For 15 crystals of space group P-4m2 that contain bismuth, the question is which one has a lattice parameter a of 4.808 Å within 0.040 Å. Runs use PBEsol with VASP, one crystal at a time. Known values of mean atomic mass for all candidates:

```
candidate   mean atomic mass (u)
GaTlBi2                      173
In5TlBi6                     169
Zr2InBiTe2                   127
Zr2AlBiTe2                   112
Zr2FeBiTe2                   117
BaSrBi3Sb3                   152
Al2BiSb                       96
GaInBiAs                     117
HfAlTlBi2                    166
CdGeBi2                      151
SrHfBi4Sb2                   168
B2BiAs                        76
GaIn5Bi6                     158
Zr2GaBiTe2                   119
Na2AgBiSb2                   101
```

Within crystals of space group P-4m2 that contain bismuth, earlier data link a higher mean atomic mass with a larger lattice parameter a in most cases. This guides the choice, and the rule is not applied beyond crystals of space group P-4m2 that contain bismuth.

Starting with Zr2AlBiTe2, the calculated lattice parameter a is 3.992 Å.

The next candidate, HfAlTlBi2, has a higher mean atomic mass of 166 u and gives 4.148 Å.

The result falls short of the target. Next is GaTlBi2, whose mean atomic mass is higher at 173 u, and it gives 4.784 Å.

This crystal is the one sought, and the search ends after three runs.